Matching the mean nearest-neighbour distance of ZrTiPb2O6 (P4mm) to a target value through the biaxial strain in the (001) plane

At which biaxial strain in the (001) plane does the mean nearest-neighbour distance of ZrTiPb2O6 (P4mm) come to 2.0733 Å, within 0.0010 Å? This is determined with PBEsol in VASP. No settings other than 0, +0.8, +1.6 and +2.4 % were considered in the runs.

The search is started at 0 %, which gives 2.0663 Å.

So far the value is too low. +1.6 % is tried next, since stretching a crystal usually moves its atoms apart. It gives 2.0803 Å.

The target is estimated at about +0.80 % by a straight line through the last two points. A run at +0.8 %, the nearest available setting, gives 2.0733 Å.

With this, the tolerance is satisfied. In total, three runs were made.

All runs described above are listed below in the order in which they were made.

```
strain (%)	mean nearest-neighbour distance (Å)
0	2.0663
1.6	2.0803
0.8	2.0733
```